# Finding a target density of states near the Fermi level among films that contain zirconium

The task is to find a crystal with a density of states near the Fermi level of 0.758 states/eV per atom, within 0.020 states/eV per atom. There are 10 films that contain zirconium to choose from. We calculate them one by one with PBEsol in the unnamed plane-wave code. Earlier calculations give the mean nearest-neighbour distance of each candidate. The table below lists them.

```
candidate      crystal structure    film  mean nearest-neighbour distance (Å)
ZrHfN(100)                  Cmmm   3.7 Å                                2.178
Zr2TaGe2(100)             P4/mbm  10.4 Å                                2.661
ZrCoBC(100)               P4/nmm   5.0 Å                                1.809
ZrTi5N6(100)                C2/m  19.2 Å                                2.082
Zr3C2N(10-10)              P-31m   9.7 Å                                2.206
Zr3AlIn2(110)             P4/mmm   8.7 Å                                2.985
ZrRu(110)              CsCl type   4.6 Å                                2.626
ZrO(10-10)                 P-62m  16.7 Å                                2.170
ZrTi3N4(010)                C2/m   7.6 Å                                2.022
ZrRuAs(10-10)              P-62m  17.0 Å                                2.573
```

Earlier results hold a useful hint for films that contain zirconium. Those with a larger mean nearest-neighbour distance tend to have a higher density of states near the Fermi level. So the mean nearest-neighbour distance guides the search. The search begins with Zr3C2N(10-10), which gives 0.437 states/eV per atom. This is too low. So we pick a crystal with a larger mean nearest-neighbour distance: ZrRu(110), with 2.626 Å. It gives 0.690 states/eV per atom. The straight line through the last two results reaches the target at a mean nearest-neighbour distance of about 2.739 Å, and Zr2TaGe2(100) (2.661 Å) is closest among those left. It gives 0.837 states/eV per atom. No crystal was found. The wanted mean nearest-neighbour distance lies between 2.626 Å and 2.661 Å, judging by the results and the rule that guided the search. The untried candidates all fall outside this range. The closest was ZrRu(110), with 0.690 states/eV per atom.